Search over biaxial strain in the (10-10) plane for ZnO (wurtzite), target strain normal to the plane 2.121 % within 0.300 %, using Tersoff in LAMMPS. Runs are possible only at -2.4, -1.2, +1.2 and +2.4 %.

Beginning at -2.4 %: 3.187 %. So far the value is too high. It is known that a crystal that is stretched in a plane usually gets thinner across it, so the next run uses +1.2 % and gives -1.131 %. By a linear estimate the target lies at about -1.5 %. Next run at -1.2 %, the nearest setting: 1.468 %. No setting meets the target. The target of 2.121 % lies between the results for -2.4 % and -1.2 %, but neither is within tolerance. Closest is -1.2 %, with 1.468 %. A straight line between the two results reaches the target at about -1.7 %.